### Looking among crystals that contain indium for one with a given volume per atom

Out of 14 crystals that contain indium, which one has a volume per atom of 17.43 Å³ within 0.70 Å³? Candidates are calculated one at a time with LDA in GPAW 26.7.0 to answer this. The mean atomic mass, known beforehand for all candidates, is given in the table below.

```
candidate       structure  mean atomic mass (u)
GaInTe2            P6_3mc                109.94
AlIn2Sb3             Imm2                103.65
InAuSe2            I4/mcm                117.43
LiInTe2              P3m1                 94.24
YIn3           Cu3Au type                108.34
AlIn3As4            I-42m                 83.89
ZrHfIn4Si2O14          Cm                 45.87
AlInP2              P-4m2                 50.94
Al4GaIn3As8          Amm2                 70.09
InB3N4              P-43m                 25.41
InBP2               P-4m2                 46.89
NaInS2               R-3m                 50.48
GaInTe2             P-6m2                109.94
InHgS              P4/mmm                115.82
```

In earlier results for crystals that contain indium, those with a higher mean atomic mass have mostly had a larger volume per atom as well, and this guides the choice here.

Starting with AlIn3As4, the calculation gives 25.89 Å³. The result is too high, so a crystal whose mean atomic mass is lower comes next. That is ZrHfIn4Si2O14 (45.87 u), which gives 13.13 Å³. From a straight line through the last two points, the target should lie at a mean atomic mass of around 58.68 u. AlInP2, at 50.94 u, is the closest of those left and gives 22.20 Å³. Being too high, this calls for a candidate with a mean atomic mass that is lower. InBP2, at 46.89 u, gives 17.09 Å³. Since this meets the target value 17.43 Å³, the search is finished.